Screening single layers by their in-plane Young's modulus

Which of 11 single layers has an in-plane Young's modulus of 143 N/m, within 4 N/m? To find out, the in-plane Young's modulus is calculated for one candidate at a time with PBE+D3(BJ) in CP2K. From earlier calculations, we know the mean nearest-neighbour distance of each candidate. The values are collected in the table below.

| candidate | mean nearest-neighbour distance (Å) |
|---|---|
| GeSnC2 | 1.92 |
| Bi2Te3 | 3.11 |
| BiSbTe3 | 3.07 |
| SnPbAs2 | 2.68 |
| Bi2Se3 | 2.91 |
| InS | 2.54 |
| BN | 1.45 |
| SbI3 | 3.07 |
| GeC | 1.87 |
| Bi2S3 | 2.79 |
| InSe | 2.67 |

In earlier results for single layers, a larger mean nearest-neighbour distance has mostly been accompanied by a lower in-plane Young's modulus. We use this trend to decide which of the candidates to examine.

Taking SbI3 first, we obtain 15 N/m.

The result falls short of the target. We therefore choose GeSnC2, with its smaller mean nearest-neighbour distance of 1.92 Å, and the calculation gives 117 N/m.

Drawing a straight line through the two latest results, we expect the target near a mean nearest-neighbour distance of 1.63 Å. The closest remaining candidate is BN (1.45 Å), which yields 277 N/m.

A straight line through the last two results puts the target at a mean nearest-neighbour distance of about 1.84 Å. Of the candidates left, GeC comes nearest, at 1.87 Å, and it gives 142 N/m.

This is within the tolerance around the target of 143 N/m, so the crystal sought has been found.